**Band gap of In4Te2SeS (P3m1) and the biaxial strain in the (0001) plane required for a given value**

Which biaxial strain in the (0001) plane gives In4Te2SeS (P3m1) a band gap of 0.328 eV, to a tolerance of 0.010 eV? Runs with PBE+D3(BJ) in GPAW 26.7.0 settle the question. The settings open to calculation are restricted to -1.5, -0.75, 0 and +0.75 %.

Starting at -1.5 %, one obtains 0.426 eV. At the extreme setting used first, the value was too high. This leaves only the settings on one side to be tried. The run at 0 % gives 0.246 eV. From the last two runs, a linear estimate puts the target at about -0.68 %. At -0.75 %, the nearest setting to this, the result is 0.333 eV. The result meets the target within the tolerance, and the search stops here, after three runs.